**Dependence of the mean nearest-neighbour distance of TaTe2 (single layer) on biaxial strain in its plane**

The question was at which biaxial strain in its plane the mean nearest-neighbour distance of TaTe2 (single layer) comes to 2.812 Å, within 0.001 Å. We answered it with CHGNet 0.3.0 calculations in the chgnet package. Only the settings 0, +1.5, +3 and +4.5 % can be computed.

A first calculation at +1.5 % yielded 2.804 Å. So far the result is too low. It is known that stretching a crystal usually moves its atoms apart. The search therefore moves to +4.5 %. There the value is 2.812 Å. This meets the tolerance. In total, the search required two runs.